We want the biaxial strain in the (0001) plane at which BN (P-6m2) has a maximum zone-centre phonon frequency without LO shift of 1287 cm⁻¹, with a tolerance of 8 cm⁻¹. Each run is an LDA calculation in CP2K. For this question, the set of allowed settings is fixed: 0, +1, +2 and +3 %.

The first run, at 0 %, gives 1397 cm⁻¹.

The result of the first run, made at the edge of the range of settings, was above the target. This leaves settings on one side only. Of these, +1 % is run next, with the result 1342 cm⁻¹.

The linear estimate from the last two runs is about +2.0 %. At +2 %, the nearest available setting, the result is 1289 cm⁻¹.

The result meets the target of 1287 cm⁻¹ within the tolerance. The search stops here.